This section determines, by calculation with r2SCAN+rVV10 in the unnamed plane-wave code, the biaxial strain in the (001) plane that gives Ca2ScVO6 (I4/m) a density of 3.99 g/cm³ to within 0.01 g/cm³. At settings other than -2, -1, 0, +1 and +2 %, no runs could be done.

The search begins at +2 %, where the result is 3.88 g/cm³. The current result is too low, and stretching a crystal usually lowers its density. This fixes the side on which the next setting is chosen. At +1 % the calculation gives 3.93 g/cm³. A straight line through the last two runs reaches the target at about −0.2 %. The nearest available setting is 0 %, which gives 3.99 g/cm³. This lies within the tolerance, and the search ends after three runs.